For Zr2HfNb2N5 (R3m), which biaxial strain in the (0001) plane brings the mean nearest-neighbour distance to 2.242 Å, within 0.001 Å? We calculate it with r2SCAN, using the unnamed plane-wave code. The available runs are at -1.6, -0.8, 0, +0.8 and +1.6 % only.

Starting from 0 %, we obtain 2.237 Å.

The current value is too low, and stretching a crystal usually moves its atoms apart. So the next run uses +0.8 %. The result is 2.242 Å. That is inside the tolerance. No further runs are needed.